We want the pressure that brings the lattice parameter a of SrCdF4 (R-3m) to 3.8773 Å. A deviation of up to 0.0080 Å is accepted. The runs use PBE, in SIESTA. Calculations can be run at 0, 4, 8 and 12 GPa, and at no other setting.

Run one, at 0 GPa, returns 4.0279 Å. The result so far is too high. Physics gives a guide here: pressure usually shortens the lattice parameters. Following it, we choose 4 GPa and obtain 3.9638 Å. A straight line through the last two runs reaches the target at about 9.4 GPa. The nearest setting available is 8 GPa. It gives 3.9158 Å. From the last two runs, a linear estimate gives roughly 11.2 GPa. The closest setting we can use is 12 GPa. There the value is 3.8727 Å. This meets the target of 3.8773 Å. We stop here.